We looked for a crystal with a minimum direct gap of 1.299 eV, within 0.200 eV, among 13 crystals of space group Cmcm. Each candidate was calculated in turn with r2SCAN in the unnamed code. Earlier calculations had already given the volume per atom for every candidate. These values are collected below.

```
candidate  volume per atom (Å³)
SrMgO2                    13.94
NaY2CuS4                  21.61
RbBF4                     18.01
CaNiO2                    12.36
Na2WO4                    14.98
ThRbCuS3                  26.41
YBiSeO2                   17.99
LiH2ClO                   11.06
KAuS                      27.58
BiPSe4                    31.15
MgSiO3                     8.12
Al2SiO5                    9.20
BiPS4                     26.28
```

For crystals of space group Cmcm, earlier work had found that the minimum direct gap tended to be smaller when the volume per atom was larger. This served as a guide in choosing candidates.

The search began with SrMgO2, which gave 4.382 eV. As the value was above the target, NaY2CuS4 was calculated next, having a larger volume per atom, 21.61 Å³. It gave 1.239 eV. The crystal NaY2CuS4 met the target with 1.239 eV, after two runs.